Sifting through crystals of space group R3m that contain oxygen for a given band gap

Among 11 crystals of space group R3m that contain oxygen, the aim is one with a band gap of 0.39 eV, give or take 0.08 eV. The band gap is calculated with PBE+D3(BJ) in GPAW for one candidate after another.

As a starting point, here is the formation energy of each candidate from earlier calculations.

| candidate | formation energy (eV/atom) |
|---|---|
| YAlO3 | −2.690 |
| CeZrS2O2 | −2.540 |
| Ta2WMoO11 | −2.401 |
| LaAlO3 | −2.399 |
| Sc2TeSeO | −2.007 |
| WO2 | −1.913 |
| Y2TeSeO | −2.239 |
| Bi2TeSeO | −0.495 |
| TaVMo2O11 | −2.162 |
| TaNbMo2O11 | −2.326 |
| TaVWMoO11 | −2.195 |

A useful pattern holds for crystals of space group R3m that contain oxygen in earlier results: a higher formation energy mostly comes with a smaller band gap.

1. Starting with Sc2TeSeO, the calculation gives 0.00 eV.
2. Below the target, then. Next in line is Y2TeSeO, chosen for its lower formation energy of −2.239 eV/atom, and it gives 0.39 eV.

This is the crystal the search was looking for, found after two runs.